For Ba2Ni5Ge4 (C2/m) I look for the biaxial strain in the (010) plane that brings the in-plane stress to 1.160 GPa within 0.200 GPa. The runs are PET-OMat-S calculations done in UPET. Only the settings -1.6, -0.8, +0.8 and +1.6 % are open to calculation.

The run at +1.6 % comes first and gives 2.059 GPa. The value so far is too high. Since more stretching needs more tensile stress, I move to -0.8 %, which gives -1.157 GPa. Drawing a straight line through the two latest results, I expect the target at roughly +0.93 %. The nearest setting I can use is +0.8 %. It gives 1.119 GPa. This result lies close enough to 1.160 GPa, and the search ends after three runs.